## GaS (P6_3/mmc): setting the minimum direct gap by varying the biaxial strain in the (0001) plane

The question is at which biaxial strain in the (0001) plane the minimum direct gap of GaS (P6_3/mmc) reaches 1.4 eV, within 0.1 eV. This is answered by calculations with r2SCAN in GPAW 26.7.0. Prior to these calculations, the geometries were relaxed using another method, PBE+D3(BJ). Only a fixed set of settings can be used for the runs, namely 0, +1.5, +3 and +4.5 %.

At 0 %, a value of 2.2 eV is obtained.

+3 % was taken next, giving 1.4 eV. This follows because the first run, made at an extreme setting, was too high, so only settings on one side were left.

The result is close enough to the target of 1.4 eV, and two runs were needed in total.